At which pressure does the volume per atom of Al2Ga5SbAs6 (R3m) come to 22.12 Å³, within 0.10 Å³? We answered this with MACE-MPA-0 calculations in MACE. Only 0, 2, 4, 6 and 8 GPa are available as settings for the runs.

Starting at 0 GPa, we obtain 24.46 Å³.

It is known that pressure lowers the volume per atom. The result so far was too high, so the next setting was 4 GPa. This gave 23.17 Å³.

A straight line through the last two runs reaches the target at about 7.3 GPa. The nearest available setting is 8 GPa, which gives 22.18 Å³.

This meets the target within the tolerance. The search required three runs.